On the choice of thickness of a film with (100) faces for a given work function of ZrGe (Pnma)

This search seeks the thickness of a film with (100) faces for which ZrGe (Pnma) has a work function of 2.790 eV, with a tolerance of 0.004 eV. Each run is a PBE calculation performed in VASP. Within this study, a crystal can be evaluated at 3.5, 7.1, 10.6 and 14.2 Å only.

Starting at 14.2 Å, one obtains 2.780 eV. The initial calculation was made at an extreme setting and produced a value below the target. This leaves only settings on one side, and the search proceeds to 10.6 Å, for which the result is 2.781 eV. The last step moved in the right direction but not far enough. The next run is therefore made further on, at 3.5 Å, and gives 3.191 eV. The results at 3.5 Å and 10.6 Å enclose the target. The intermediate setting 7.1 Å is therefore tried, with the result 2.791 eV. This value satisfies the tolerance, and the search therefore ends.